Calculations with PET-MAD-S 1.6 in UPET 0.3.1 show at which biaxial strain in its plane the mean nearest-neighbour distance of Mo4TeSeS6 (single layer) comes to 2.4516 Å, within 0.0020 Å. The calculations can be done at -1.5, 0, +1.5 and +3 % only.

A first run at -1.5 % gives 2.4290 Å. The value so far is too low. It is known that stretching a crystal usually moves its atoms apart. The next run therefore used 0 % and gave 2.4394 Å. By a linear estimate from the last two runs, the target lies near +1.8 %. The closest setting is +1.5 %. Its result is 2.4513 Å. The value falls within the tolerance. The search took three runs in all.

The runs are collected below in the order in which they were done.

| strain (%) | mean nearest-neighbour distance (Å) |
|---|---|
| -1.5 | 2.4290 |
| 0 | 2.4394 |
| 1.5 | 2.4513 |